Which biaxial strain in the (010) plane gives WMo3Se8 (Pmm2) the wanted strain normal to the plane

The target is a strain normal to the plane of 0.549 % for WMo3Se8 (Pmm2), with a tolerance of 0.080 %. The setting varied is biaxial strain in the (010) plane. Each run is an r2SCAN+rVV10 calculation in VASP. Runs are available only at -1.5, -0.75, +0.75 and +1.5 %.

First run: 0.695 % at -1.5 %.
The last result was too high. The choice of the next setting follows from the fact that a crystal that is stretched in a plane usually gets thinner across it. That setting is +0.75 %. It yields -0.381 %.
One result at -1.5 % and one at +0.75 % lie on either side of the target. The next run is at -0.75 %, in between. It gives 0.316 %.
The search ends without a match. The target of 0.549 % falls between the results for the neighbouring settings -1.5 % and -0.75 %. Neither result is within the tolerance. The best is -1.5 %, with 0.695 %. A straight line between them would reach the target at about -1.21 %.